## The density across crystals that contain ruthenium: finding a match

Here the question is which crystal among 10 crystals that contain ruthenium reaches a density of 8.4 g/cm³, within 0.3 g/cm³. We calculate the density candidate by candidate with PET-OMat-S in UPET. We can use the mean atomic mass, which is already known for all candidates, and which the table below lists.

| candidate | structure | mean atomic mass (u) |
|---|---|---|
| Pt5RuSi5Ge | Pm | 107.5 |
| AlRu | R-3m | 64.0 |
| ZrRu3 | Cu3Au type | 98.6 |
| VCoRuSi6 | P3m1 | 42.2 |
| RhRu | Cmmm | 102.0 |
| RuGe | NiAs type | 86.8 |
| AlCoCuRu | P4mm | 62.6 |
| ZrHf2RuN4 | Pmmm | 75.7 |
| RuSiS4 | Cmmm | 42.9 |
| TaRuN2 | P-6 | 77.5 |

For crystals that contain ruthenium, earlier results suggest that a higher mean atomic mass mostly goes with a higher density. This trend helps us decide which candidate to try next.

We begin the search with TaRuN2, obtaining a density of 11.4 g/cm³. Too high. A crystal with a lower mean atomic mass should bring us closer, so we try AlCoCuRu with 62.6 u, which gives 8.4 g/cm³. With this result the search is over, because this crystal is the one being sought.